Among 11 crystals that contain aluminium, we look for a density of states near the Fermi level of 0.359 states/eV per atom, within 0.020 states/eV per atom. Calculations with PBE in CP2K 2026.2 handle one candidate at a time. The following table shows the mean nearest-neighbour distance of each candidate. These values come from earlier calculations.

| candidate | structure | mean nearest-neighbour distance (Å) |
|---|---|---|
| YAl2 | cubic Laves | 2.9424 |
| Al2Ga3Sb4N | Imm2 | 2.5030 |
| AlCdNiCu | F-43m | 2.6575 |
| HfAlCu2 | P4mm | 2.6189 |
| ZnAlIn | P4mm | 2.7252 |
| AlNiCu | Pmmm | 2.4161 |
| CaAl2GaAs | P3m1 | 2.6420 |
| AlW3 | Fm-3m | 2.7311 |
| Ti5Al2C3 | R-3m | 2.2632 |
| VAlB4 | Pmmm | 1.9257 |
| AlP | NiAs type | 2.5325 |

Past calculations on crystals that contain aluminium point to a trend. A larger mean nearest-neighbour distance mostly comes with a higher density of states near the Fermi level. This guides the choice of candidates.

1. The search opens with HfAlCu2. Its density of states near the Fermi level is 0.498 states/eV per atom.
2. That is too high, so the next candidate should have a smaller mean nearest-neighbour distance. The choice is AlNiCu, whose mean nearest-neighbour distance is 2.4161 Å. It gives 0.438 states/eV per atom.
3. A linear estimate from the last two results points to a mean nearest-neighbour distance near 2.1491 Å. The closest remaining candidate is Ti5Al2C3, with 2.2632 Å. Its result is 0.313 states/eV per atom.

Here the search comes to an end. The results and the guiding rule suggest that the mean nearest-neighbour distance of the wanted crystal lies between 2.2632 Å and 2.4161 Å. Every untried candidate lies outside that range. The best result, 0.313 states/eV per atom, belonged to Ti5Al2C3. That closes the search after three runs.